The aim was to identify, among 8 crystals of space group R3m, a crystal whose minimum direct gap equals 0.91 eV to within 0.06 eV. Calculations at the PBEsol+D3(BJ) level were run with VASP for one candidate at a time. The volume per atom of each candidate is known from earlier calculations and is listed below.

| candidate | volume per atom (Å³) |
|---|---|
| NaHS | 15.531 |
| In2SeS | 26.027 |
| LiAlSe2 | 21.796 |
| In2AsP | 26.010 |
| MgZnO2 | 11.620 |
| In2TeSe | 30.143 |
| Zn2In2S5 | 20.913 |
| Al2TeSe | 26.127 |

For crystals of space group R3m, it was found earlier that the minimum direct gap is mostly smaller where the volume per atom is larger. This trend is used in selecting candidates.

The calculations began with In2AsP, whose minimum direct gap came out as 0.15 eV. The value falls short of the target. Accordingly, LiAlSe2, whose volume per atom is smaller at 21.796 Å³, was calculated next and yielded 0.89 eV. The target of 0.91 eV is thus met within the tolerance, and the search is concluded after two runs.